Which of 16 films that contain nickel has an ionisation energy of 4.79 eV, within 0.20 eV? Ionisation energy is calculated for one candidate at a time with r2SCAN in the unnamed code. The table lists the mean nearest-neighbour distance of every candidate, taken from earlier calculations.

| candidate | crystal structure | film | mean nearest-neighbour distance (Å) |
|---|---|---|---|
| YNiBi(110) | half-Heusler | 13.5 Å | 2.7091 |
| BaY2NiO5(100) | Immm | 5.6 Å | 2.1688 |
| Y2ZnNiO6(11-20) | R-3 | 8.1 Å | 1.9405 |
| BaNiO3(11-20) | P6_3mc | 5.6 Å | 1.9994 |
| LaNiBi(110) | half-Heusler | 4.7 Å | 2.4949 |
| HfTiNi2Sn2(110) | Pmn2_1 | 3.8 Å | 2.3914 |
| NiAsP(010) | Pca2_1 | 5.6 Å | 2.2159 |
| TiNiGe(110) | half-Heusler | 7.9 Å | 2.3626 |
| NiWO4(010) | P2/c | 11.2 Å | 1.8406 |
| MgNiO3(0001) | R-3 | 18.0 Å | 1.8795 |
| TiNiO3(0001) | R-3 | 9.2 Å | 1.8562 |
| Mg5Ni2O7(110) | – | 10 Å, Ni at the surface | 2.0375 |
| BaNiF6(11-20) | R-3m | 11.0 Å | 1.8991 |
| NbNiO4(001) | P2/c | 9.9 Å | 1.8597 |
| HfNiGe(110) | half-Heusler | 8.2 Å | 2.4417 |
| NiMoO4(110) | Cmcm | 9.4 Å | 1.7863 |

Trend used for selection, valid for films that contain nickel: a larger mean nearest-neighbour distance usually goes with a lower ionisation energy, according to earlier results.

1. First calculated: LaNiBi(110), with an ionisation energy of 3.28 eV.
2. Below target. A candidate with a smaller mean nearest-neighbour distance is taken: NiAsP(010), mean nearest-neighbour distance = 2.2159 Å, giving 4.83 eV.

Search complete: this crystal meets 4.79 eV.